The task is to find the biaxial strain in the (001) plane at which GeO2 (rutile) has a minimum optical phonon frequency of 149.2 cm⁻¹. A deviation of 0.6 cm⁻¹ is allowed. Each run uses PBEsol in VASP. Only a fixed set of settings is available. These are -3.6, -2.4, -1.2 and 0 %.

We begin with 0 %. This gives 150.7 cm⁻¹. The first run used the setting at one end of the range, and its result was too high. Only settings on one side of it are left. The next run uses -1.2 %. It gives 147.5 cm⁻¹. Here the target of 149.2 cm⁻¹ lies between two neighbouring settings, -1.2 % and 0 %. Neither of their results is within the tolerance. Of the two, 0 % comes closest, at 150.7 cm⁻¹. Interpolating linearly, the target would be met at about -0.6 %.